## Matching a wanted mean nearest-neighbour distance in BaMgMnO3 (Imm2) by changing the biaxial strain in the (010) plane

You want to know what biaxial strain in the (010) plane brings the mean nearest-neighbour distance of BaMgMnO3 (Imm2) to 2.192 Å, give or take 0.003 Å. I find out with MACE-MPA-0+D3(BJ) in MACE. I can run the calculations at -3, -2, -1 and 0 % and at no other settings.

Starting at 0 %, I get a value of 2.204 Å. The value so far is too high. Since stretching a crystal usually moves its atoms apart, I move to −2 %, which gives 2.171 Å.

The linear estimate from the last two runs puts the target at about −0.7 %. At −1 %, the closest setting I can use, the value is 2.192 Å. It falls within the tolerance, which ends the search after three runs.